**Target strain normal to the plane of TiMo (Cmmm): scan over biaxial strain in the (001) plane**

The strain normal to the plane of TiMo (Cmmm) was to be brought to -0.80 %, within 0.20 %, by choice of the biaxial strain in the (001) plane. The runs used LDA in Quantum ESPRESSO 7.5. Runs were possible only at the following settings: -1.5, -0.75, +0.75 and +1.5 %.

The search began at -0.75 %, which gave 0.87 %. So far the value had been too high. It is known that a crystal that is stretched in a plane usually gets thinner across it. On that basis +1.5 % was chosen next, and it gave -1.63 %. From the last two runs, a linear estimate pointed to about +0.75 %. At +0.75 %, the nearest setting available, the result was -0.81 %. This was close enough to -0.80 %, and the search was closed after three runs.